Which of 10 crystals of two elements reaches a melting point of 1847.77 K within 70.00 K? I address this with r2SCAN calculations in VASP, one candidate after another. A machine-learned potential gave a first melting point, which was then corrected to r2SCAN. From earlier calculations, I have the following values of shear modulus for the candidates.

| candidate | structure | shear modulus (GPa) |
|---|---|---|
| Al2Au | antifluorite | 46 |
| MoSi2 | I4/mmm | 196 |
| CaO | rock salt | 82 |
| SrPd2 | cubic Laves | 35 |
| MgS | wurtzite | 21 |
| CdS | zinc blende | 17 |
| YAl2 | cubic Laves | 67 |
| HgS | zinc blende | 14 |
| CsCl | CsCl type | 11 |
| SrS | rock salt | 35 |

In earlier results for crystals of two elements, candidates with a higher shear modulus mostly showed a higher melting point. I choose the next candidate accordingly.

The first candidate is CsCl, for which I obtain 734.28 K.

The result falls short of the target. I therefore choose CaO, whose shear modulus is higher at 82 GPa, and obtain 2968.61 K.

Drawing a straight line through the two most recent results, I place the target at a shear modulus of about 46 GPa. Among those left, Al2Au (46 GPa) lies nearest and gives 1416.87 K.

The last two results, joined by a straight line, place the target at a shear modulus of roughly 56 GPa. I take YAl2, whose shear modulus of 67 GPa is closest, and obtain 1841.86 K.

I therefore take this crystal as the one I was looking for, since its result meets the target within the tolerance. In total I made four runs.